Dependence of the effective hole mass of ZrCdO3 (R3c) on strain along [1-100] under uniaxial stress

For ZrCdO3 (R3c), the strain along [1-100] under uniaxial stress is sought that gives an effective hole mass of 2.43 mₑ, with a tolerance of 0.01 mₑ. All runs use PBEsol in Quantum ESPRESSO 7.5. The available settings are limited to -3, -1.5, 0 and +3 %, and each run uses one of these.

The first run is made at 0 % and gives 2.27 mₑ. Too low. To learn which direction raises it, the next run is at −3 %, which gives 2.23 mₑ. Wrong direction, reversed. Next run at +3 %: 2.43 mₑ. That lies within the tolerance, and no further runs are needed.

All calculations performed are summarised in the following table, in chronological order.

```
strain (%),hole mass (mₑ)
0,2.27
-3,2.23
3,2.43
```